The task is to tune the pressure for CoRuSi4 (P4/mmm) until its lattice parameter a is 3.6551 Å, give or take 0.0050 Å. Each run is a PBE calculation in Quantum ESPRESSO. The setting is limited to a fixed set. It can take 0, 4, 8, 12 and 16 GPa, and nothing in between.

Starting at 0 GPa gives 3.7394 Å. So far the value is too high. Physics helps here: pressure usually shortens the lattice parameters. The next run therefore uses 8 GPa and gives 3.6784 Å.

A straight line through the last two runs reaches the target at about 11.1 GPa. The nearest available setting is 12 GPa. It gives 3.6530 Å. This is within the tolerance. The search ends after three runs.

Table of runs, in the order made:

```
pressure (GPa)   a (Å)
0               3.7394
8               3.6784
12              3.6530
```